Using MACE-MPA-0 in MACE, we calculate the density of Sc2In (P6_3/mmc) at several settings of the biaxial strain in the (11-20) plane, looking for the one that gives 4.79 g/cm³ within 0.01 g/cm³. Runs are available at -0.5, 0, +0.5 and +1 % and at no other settings.

The first run, at 0 %, gives 4.86 g/cm³.

A value that is too high can be corrected with some basic physics: stretching a crystal usually lowers its density. So we move to +0.5 %. This gives 4.83 g/cm³.

A linear estimate from the last two runs points to about +1.17 %. The nearest setting available is +1 %, and there the result is 4.79 g/cm³.

We are now close enough to the target of 4.79 g/cm³, and the search is complete after three runs.